Adjusting the biaxial strain in the (10-10) plane to give Al2SbAs (R3m) a chosen maximum zone-centre phonon frequency without LO shift

For Al2SbAs (R3m), the task is to find the biaxial strain in the (10-10) plane at which the maximum zone-centre phonon frequency without LO shift comes to 350 cm⁻¹, give or take 1 cm⁻¹. The runs were done with MACE-MPA-0+D3(BJ) in MACE. Since the calculations can only be done at 0, +0.8, +1.6 and +2.4 %, the question really comes down to which of these settings gets closest.

I started at +2.4 %, which gives 332 cm⁻¹. Starting at an extreme setting has a useful consequence here: the value was too low, so every remaining candidate lies on the same side. The next run used +0.8 % and returned 344 cm⁻¹.

From the last two runs, a linear estimate gives about 0.00 %. Taking the nearest available setting, 0 %, the result is 350 cm⁻¹. Since this is within the tolerance, the search is finished, with three runs in total.

Below are all the runs described above, listed in the order I made them.

```
strain (%)  max. phonon at Γ, no LO shift (cm⁻¹)
2.4                                          332
0.8                                          344
0                                            350
```